Looking through crystals of three elements for the minimum direct gap we are after

We have 14 crystals of three elements. We want one with a minimum direct gap of 2.9 eV, give or take 0.2 eV. Each candidate is calculated separately with PW91 in GPAW. One point on the geometry. The structures come from an earlier relaxation with PBEsol.

The mean atomic mass is available for all candidates. Here are the values:

```
candidate,mean atomic mass (u)
HfTiO4 (I4_1md),48
TiTe2O6 (P2_1/c),44
Sr3PbF8 (C2/m),52
Pb4Se3S (I4/mmm),137
LaY3N4 (Cmmm),58
GaCuSe2 (I-42d),73
AlGa7As8 (P3m1),70
LaScO3 (Pnma),46
SnPbO3 (cubic perovskite),75
ZnCd2Te3 (P3m1),112
Sc3AlO6 (Cm),26
SnSiO4 (P2_1),35
AlAsO4 (P3_221),28
KTa3O8 (Pmmn),59
```

Earlier results for crystals of three elements show a trend. Those with a higher mean atomic mass mostly have a smaller minimum direct gap. We use this to guide the choice.

Take GaCuSe2 first. It gives 0.2 eV. We fell short. So we pick AlAsO4, which has a lower mean atomic mass of 28 u. The result is 4.2 eV. A linear estimate from the last two points says the mean atomic mass should be about 43 u. The closest remaining candidate is TiTe2O6, with 44 u. Its result is 2.9 eV. This is close enough to 2.9 eV. So this crystal is the one we wanted.